This workflow looks for the share of Sc replaced by Mn that brings the lattice parameter b of ScS (rock salt) to 3.643 Å, with a tolerance of 0.006 Å. The calculations use PBEsol in GPAW. The set of settings for which runs can be carried out is fixed to 0, 33.3, 66.7 and 100 %.

The search starts at 66.7 %, where the result is 3.566 Å. The value so far is too low, but one run gives no direction. A second run at 0 % gives 3.643 Å. The search is complete after two runs, because this value is within the tolerance.